Search over 12 crystals of space group R3m that contain phosphorus. Target minimum optical phonon frequency: 54.5 cm⁻¹ within 2.0 cm⁻¹. Each candidate is a separate PET-MAD-S 1.6 calculation in UPET.

Known mean nearest-neighbour distances from earlier calculations, listed by candidate:

```
candidate    mean nearest-neighbour distance (Å)
Al3In2As2P3                                 2.42
AlSbP2                                      2.42
GaTlAsP                                     2.50
Ga2SbP                                      2.44
Hg2PBr                                      2.57
Al2SbP                                      2.46
K4BeAsP                                     2.76
Al4AsP2N                                    2.21
Cu2PBr                                      2.26
CdRuP2                                      2.31
Al5As3P2                                    2.41
In5Sb3P2                                    2.66
```

Among crystals of space group R3m that contain phosphorus, a larger mean nearest-neighbour distance mostly goes with a lower minimum optical phonon frequency. This is known from earlier results. The search uses it to pick candidates. Starting candidate: Cu2PBr, with 56.8 cm⁻¹. The value is too high, so the search moves to a larger mean nearest-neighbour distance. CdRuP2 has 2.31 Å, and its result is 64.4 cm⁻¹. Unexpected: CdRuP2 ends up further from the target. The mean nearest-neighbour distance is not the whole story. The search continues. Being too high, the last result points to a larger mean nearest-neighbour distance. Al3In2As2P3, with 2.42 Å, is calculated next and gives 42.7 cm⁻¹. By a straight line through the last two points, the target lies at a mean nearest-neighbour distance of about 2.36 Å. The next pick is Al5As3P2 (2.41 Å), which gives 55.2 cm⁻¹. This is the crystal the search was for. The search ends.